Question: which of 11 crystals of four elements has a shear modulus of 16.22 GPa, within 2.00 GPa? The shear modulus is calculated with PBE in the unnamed code, one candidate at a time. Mean nearest-neighbour distance for each candidate, from earlier calculations:

```
candidate   structure  mean nearest-neighbour distance (Å)
K4ZnAsP           R3m                                 2.89
Zn4SiGe3N8         P1                                 1.87
Ga4SbAs2P       P-42m                                 2.48
Li3AlGa2O6       C2/m                                 2.00
BaSnSO2        P4/mmm                                 2.39
Si2Ge2SnC        P3m1                                 2.30
AlInSbP           R3m                                 2.51
ScAlIn2N4       P-42m                                 2.02
Sc2Al3GaN6       C2/m                                 2.09
BaCaCd4Sb4       P2/m                                 3.00
Y2ScGaN4         R-3m                                 2.30
```

For crystals of four elements, earlier results indicate that the shear modulus is mostly lower where the mean nearest-neighbour distance is larger. The search uses this to decide which candidate to try. Run 1 is Sc2Al3GaN6. Its shear modulus comes out as 150.71 GPa. Above the target. A larger mean nearest-neighbour distance is needed, so BaCaCd4Sb4 comes next, with 3.00 Å. Its result is 17.57 GPa. This is the crystal searched for. The search ends.